Calculations with r2SCAN in VASP 6.6.1 show at which strain along [111] under uniaxial stress the density of Cd2Os2O7 (Fd-3m) comes to 9.00 g/cm³, within 0.01 g/cm³. The available settings are -3, -2, -1 and 0 %. No others can be used.

We start at 0 %. The result is 8.96 g/cm³. The value so far is too low. It is known that stretching a crystal usually lowers its density. The next run therefore used −1 % and gave 9.00 g/cm³. This is close enough to the target of 9.00 g/cm³. The search stops here.